**Matching a required effective hole mass within a set of crystals that contain germanium**

Using PBE in FLEUR, calculate the effective hole mass of 10 crystals that contain germanium one by one until one comes to 5.8 mₑ within 0.1 mₑ. Structures were relaxed beforehand with PBEsol.

The candidates and their minimum direct gaps, known from earlier runs:

| candidate | minimum direct gap (eV) |
|---|---|
| Si2Ge (Imma) | 0.9 |
| ZnGeN2 (R-3m) | 1.1 |
| TiNiGe (half-Heusler) | 1.4 |
| GeSb2O6 (P-31m) | 2.0 |
| SiGe (P-3m1) | 0.6 |
| Ba4GeTe4Se (R3m) | 0.8 |
| ZrSi4GeN8 (F-43m) | 3.2 |
| ZrGeO4 (I-4m2) | 3.4 |
| GeSnO3 (Amm2) | 2.7 |
| MgZnGeO3 (P3m1) | 1.1 |

In earlier results for crystals that contain germanium, a larger effective hole mass was mostly found together with a larger minimum direct gap. This steers the choice. Began with SiGe and got 0.2 mₑ. Too low, so next a crystal with a larger minimum direct gap: ZrGeO4 (minimum direct gap 3.4 eV), which gives 5.8 mₑ. This crystal meets the target of 5.8 mₑ. Search ended after two runs.